The task is to find, among 14 films that contain aluminium, one whose surface energy is 1.286 J/m² to within 0.040 J/m². Each candidate is calculated separately with EAM in LAMMPS.

The mean nearest-neighbour distance of the candidates, from earlier calculations, is as follows.

| candidate | crystal structure | film | mean nearest-neighbour distance (Å) |
|---|---|---|---|
| Al4CuPt(101) | P4/mmm | 6.7 Å | 2.558 |
| AlAg(11-20) | WC type | 5.9 Å | 2.746 |
| Al2Ni(11-20) | P-3m1 | 5.6 Å | 2.466 |
| Al2Co(10-10) | P-3m1 | 9.5 Å | 2.489 |
| Al4Ag(10-11) | R-3m | 10.0 Å | 2.776 |
| AlNiCu2(11-20) | P3m1 | 5.3 Å | 2.506 |
| MgAl(10-10) | R-3m | 5.3 Å | 2.847 |
| TiAlCu(11-20) | P3m1 | 6.9 Å | 2.657 |
| AlFe3(110) | Fm-3m | 4.1 Å | 2.494 |
| AlCoCu(11-20) | P3m1 | 6.7 Å | 2.521 |
| AlNi(11-20) | P3m1 | 8.2 Å | 2.448 |
| Al2Pt(111) | antifluorite | 13.6 Å | 2.535 |
| Al2Cu(101) | I4/mcm | 3.7 Å | 2.531 |
| AlCo(110) | CsCl type | 4.0 Å | 2.445 |

For films that contain aluminium, earlier results show that mean nearest-neighbour distance and surface energy mostly move in opposite directions: a larger mean nearest-neighbour distance usually means a lower surface energy. The choice follows from this. For the first candidate, Al2Ni(11-20), the calculation gives 1.451 J/m². This is too high, so the next candidate should have a larger mean nearest-neighbour distance: AlNiCu2(11-20), with 2.506 Å. It gives 1.576 J/m². The result for AlNiCu2(11-20) moved away from the target, against the rule of thumb, so the mean nearest-neighbour distance is not all that counts. The search continues. To bring the value down, we pick a crystal whose mean nearest-neighbour distance is larger: Al4CuPt(101), at 2.558 Å. The result is 0.606 J/m². From a straight line through the two latest results, we expect the target near a mean nearest-neighbour distance of 2.522 Å. The nearest remaining candidate is AlCoCu(11-20), with 2.521 Å, which gives 1.615 J/m². The linear estimate from the last two results is a mean nearest-neighbour distance of about 2.533 Å. Of the crystals left, Al2Cu(101), at 2.531 Å, is nearest, and it gives 1.305 J/m². No further crystals need to be checked, since this one is within the tolerance of the target.